Finding a crystal with a chosen electron affinity among sheets that contain tin

This section searches 8 sheets that contain tin for an electron affinity of 5.05 eV within 0.02 eV. Each candidate is calculated in turn with HSE03 in VASP. The crystal structures come from an earlier relaxation with PBE+D3(BJ). The following table shows the band gap of each candidate, taken from earlier calculations.

```
candidate          form  band gap (eV)
SnS2           4 layers          2.047
ZnSn2O3        2 layers          2.156
GeSnSe2S2      2 layers          0.728
SnPbI6         2 layers          1.200
Hf2TiSnS8  single layer          1.286
SnSe2      single layer          1.234
GeSn3Se8       2 layers          0.734
SnSeS      single layer          1.438
```

The choice follows a trend from earlier results for sheets that contain tin: where the band gap is larger, the electron affinity is mostly smaller.

1. The first candidate is SnSeS, and its electron affinity comes out as 5.11 eV.
2. We continue with SnS2, whose band gap is larger at 2.047 eV, because the last result is too high. This yields 5.05 eV.

This crystal is the one the search looks for, so it ends here.